At what pressure does the density of KPrH2 (P-3m1) come to 4.57 g/cm³ (within 0.03 g/cm³)? To find out, we ran PBEsol calculations in the unnamed code. The available settings are 0, 1.5, 3 and 4.5 GPa, and no others can be run.

At 0 GPa, the first calculation gives 4.34 g/cm³. The value so far is too low. Since pressure raises the density, the next setting to try is 1.5 GPa, and it gives 4.59 g/cm³. This is close enough to the target of 4.57 g/cm³, which ends the search after two runs.